For Ga5As2P3 (C2), the biaxial strain in the (010) plane is sought at which the mean nearest-neighbour distance equals 2.3511 Å to within 0.0010 Å. Each run uses r2SCAN in VASP. The available settings are limited to -3, -2, -1 and 0 %.

We start at -1 %, which gives 2.3697 Å. Given that stretching a crystal usually moves its atoms apart and that the present value is too high, the next run uses -2 %. Its result is 2.3605 Å. The last two runs, joined by a straight line, point to about -3.0 %. At -3 %, the nearest available setting, the result is 2.3516 Å. The result lies within the tolerance, so the search stops here.

Below, the runs described in this section are listed in the order of execution.

| strain (%) | mean nearest-neighbour distance (Å) |
|---|---|
| -1 | 2.3697 |
| -2 | 2.3605 |
| -3 | 2.3516 |